## Selection among crystals that contain boron by transverse speed of sound

Among 15 crystals that contain boron, one with a transverse speed of sound of 2.6 km/s to within 0.1 km/s is sought. Candidates are calculated one after another, using PET-OMat-S in UPET 0.3.1. The following table lists the mean atomic mass, already known, for each candidate.

| candidate | structure | mean atomic mass (u) |
|---|---|---|
| CoNi2PdB4 | Pm | 41 |
| Al3GaB2As4P2 | Cm | 44 |
| B3SbAsP | P3m1 | 43 |
| AlInBAs3 | Cm | 63 |
| Ga6BSb4As3 | R3m | 81 |
| MnCr2CoB2 | Cm | 40 |
| TaB2 | P6/mmm | 68 |
| Al4GaB7N12 | P3m1 | 18 |
| InBP2 | P-4m2 | 47 |
| Al2In3BN6 | P31m | 41 |
| MnCo2NiB2 | Cm | 42 |
| VCr3B3C | Amm2 | 31 |
| Ga2InBAs4 | P3m1 | 71 |
| YPd4B | P6/mmm | 88 |
| CoCuBC | Amm2 | 36 |

Among crystals that contain boron, a higher mean atomic mass has in earlier results mostly gone with a lower transverse speed of sound, and the choice is made accordingly.

MnCr2CoB2 is calculated first. Its transverse speed of sound is 4.5 km/s. This is above the target, so a crystal with a higher mean atomic mass is taken next: Ga2InBAs4, with a mean atomic mass of 71 u. It gives 2.5 km/s. With this result the target of 2.6 km/s is met within the tolerance, and the search among the crystals ends here.